The task was to find, among 12 crystals that contain niobium, one whose shear modulus was 59 GPa within 2 GPa. Candidates were calculated one at a time with SevenNet-0 in SevenNet.

Values of formation energy for all candidates were already available from earlier calculations:

```
candidate,structure,formation energy (eV/atom)
BaSrTiNbO6,F-43m,-2.98
NbSiC2,Cm,-0.10
TaNb5N6,P-6m2,-1.01
Nb3Hg,Pm-3n,0.14
TaNbCN,Pmm2,-0.59
NbMoSi4,P4/mmm,-0.50
Nb2W3,C2/m,-0.15
ZrTi2NbO8,P-1,-2.97
Nb4Co7Ge6,Im-3m,-0.40
Nb2Mo3,I4/mmm,-0.18
HfNbRu2Mo4,P4/mmm,-0.13
Nb2Cr2CN,P4mm,-0.58
```

Among crystals that contain niobium, earlier results had shown that the shear modulus was mostly lower where the formation energy was higher. We used this to pick candidates. For the first candidate, NbSiC2, the shear modulus came out as 33 GPa. The value fell short of the target, so we moved to a lower formation energy and took TaNb5N6 (−1.01 eV/atom), which gave 88 GPa. The linear estimate pointed to a formation energy of about −0.53 eV/atom. Among the remaining candidates, NbMoSi4 was nearest with −0.50 eV/atom, and it gave 58 GPa. This crystal was the one sought, which ended the search.